# Finding the biaxial strain in the (001) plane at which ZnHgTeS (Pmm2) reaches a set density

I want the biaxial strain in the (001) plane at which ZnHgTeS (Pmm2) has a density of 6.73 g/cm³, to within 0.01 g/cm³. The runs are Stillinger-Weber calculations in LAMMPS 22 Jul 2025. The settings available to me are -0.8, 0, +0.8 and +1.6 %, and no others.

At 0 % the first run gives 6.68 g/cm³. Stretching a crystal usually lowers its density. With the current value too low, that points me to -0.8 %, and the run there gives 6.72 g/cm³. This is close enough to 6.73 g/cm³, and the search ends.